At what share of Ga replaced by Al does the density of GaInSbAs (R3m) reach 5.22 g/cm³, within 0.03 g/cm³? Calculations with PBE in VASP answer this. The settings that can be computed are 0, 25, 50, 75 and 100 %.

The first run, at 100 %, gives 4.71 g/cm³. An extreme setting was tried first. The value it gave was too low. Only one direction is left open. With 75 %, the value is 4.86 g/cm³.

A linear estimate from the last two runs puts the target near 15 %. The run is made at 25 %, the closest available setting. The result is 5.16 g/cm³. Not far enough yet. The next setting is 0 %, further in the same direction. It gives 5.31 g/cm³. The search ends without a match. The target of 5.22 g/cm³ falls between the results for the neighbouring settings 0 % and 25 %. Neither result is within the tolerance. The best is 25 %, with 5.16 g/cm³. A straight line between them would reach the target at about 15 %.